**Which of the crystals of space group C2 reaches the wanted maximum zone-centre phonon frequency without LO shift**

Which of 9 crystals of space group C2 reaches a maximum zone-centre phonon frequency without LO shift of 406.56 cm⁻¹, within 20.00 cm⁻¹? To answer this, the maximum zone-centre phonon frequency without LO shift is computed with PBEsol in Quantum ESPRESSO 7.5 for one candidate at a time.

The table below lists the volume per atom of each candidate, as known from earlier calculations.

```
candidate  volume per atom (Å³)
Si2GeO6                  12.977
Si2SnO6                  14.060
AlAgAs2P2                20.351
Si2CO6                   10.278
Al4N3F3                   9.739
GeC3O8                    8.872
TiSi2O6                  14.591
AlBN2                     8.912
AgAsO2                   16.281
```

Earlier results for crystals of space group C2 indicate that a larger volume per atom mostly goes with a lower maximum zone-centre phonon frequency without LO shift, and the workflow uses this to choose among the candidates.

Starting the search, Al4N3F3 is calculated first and gives 827.23 cm⁻¹.

This is too high, so the next candidate should have a larger volume per atom. The choice is AgAsO2, whose volume per atom is 16.281 Å³, and it gives 739.03 cm⁻¹.

Since the result lies above the target, a crystal with a larger volume per atom is taken next: AlAgAs2P2, at 20.351 Å³, which gives 395.40 cm⁻¹.

The result matches the target of 406.56 cm⁻¹ within the tolerance, so the search stops with this crystal.